The question for InAlN2 (P3m1) is at which biaxial strain in the (0001) plane its mean nearest-neighbour distance reaches 2.009 Å, within 0.001 Å. I am answering it with PET-OMat-S calculations in UPET 0.3.1. Runs are possible only at 0, +1.5, +3 and +4.5 %, so the answer has to come from these settings.

At 0 % I get 1.987 Å. The value so far was too low. Since stretching a crystal usually moves its atoms apart, I moved to +3 %, on the side this points to, and obtained 2.002 Å. From a straight line through the two most recent points, the target should be near +4.4 %. Running at +4.5 %, the closest available setting, gives 2.009 Å. That is close enough to the target of 2.009 Å, and the search ends here.